# Tuning the density of Mg2SO (P4/mmm) through the biaxial strain in the (001) plane

The density of Mg2SO (P4/mmm) is to be brought to 2.858 g/cm³, within 0.004 g/cm³, by choice of the biaxial strain in the (001) plane. Runs at several settings are calculated with PBE in Quantum ESPRESSO 7.5. Runs can be performed at the following settings only: -1, -0.5, 0, +0.5 and +1 %.

First, 0 % is tried. This gives 2.840 g/cm³. It is known that stretching a crystal usually lowers its density. With the current value too low, the search was therefore moved to -1 %, which gave 2.881 g/cm³.

A straight line through the last two runs reaches the target at about -0.44 %. The nearest available setting, -0.5 %, gives 2.860 g/cm³. Since the tolerance is satisfied, the search stops at this point, after three runs.